### Looking for the biaxial strain in the (0001) plane that gives TiSiC2 (P3m1) the wanted mean nearest-neighbour distance

Task: tune the biaxial strain in the (0001) plane until TiSiC2 (P3m1) has a mean nearest-neighbour distance of 1.8922 Å, within 0.0006 Å. All runs are LDA in CP2K. The available settings are limited to -2.4, -1.2, 0 and +1.2 %, and the answer must be sought among these.

We started at 0 % and got 1.8958 Å. With the value too high and knowing that stretching a crystal usually moves its atoms apart, we step over to -1.2 %. That run gives 1.8919 Å. Close enough to 1.8922 Å, so we're done.